### A search of crystals that contain aluminium for a given band gap

We look for a band gap of 1.5 eV, within 0.1 eV, among 15 crystals that contain aluminium. Each candidate gets its own HSE06@PBE calculation in GPAW. All structures come from an earlier relaxation with PBEsol.

Already known for all candidates is the mean atomic mass, listed here:

| candidate | mean atomic mass (u) |
|---|---|
| Al5In2AsP6 (Cm) | 44.7 |
| Al2GaN3 (Immm) | 27.6 |
| AlInO3 (R32) | 38.0 |
| YAl4InN6 (P3m1) | 33.0 |
| ZnAl4CdO8 (Cm) | 29.6 |
| Al5As4P (I-4) | 46.6 |
| Li3AlH6 (R-3) | 5.4 |
| AlIn2N3 (I-4m2) | 49.8 |
| Al2Ga3InAs4P2 (P1) | 61.6 |
| Al6WO12 (R-3) | 28.3 |
| AlGaInN3 (C2/m) | 42.3 |
| Al4O5 (Cmcm) | 20.9 |
| Al6S7 (P2_1/m) | 29.7 |
| Al4As3PO16 (I-4) | 25.8 |
| ZrZnAl2N4 (Pm) | 33.3 |

Earlier work on crystals that contain aluminium links mean atomic mass to band gap. A higher mean atomic mass mostly comes with a smaller band gap. The choice of candidates follows this.

1. For the first candidate, Al5As4P, the band gap is 2.1 eV.
2. Too high. Next comes AlIn2N3, whose mean atomic mass is higher at 49.8 u. Its result is 1.5 eV.

The result matches the target within the tolerance. The search ends with this crystal after two runs.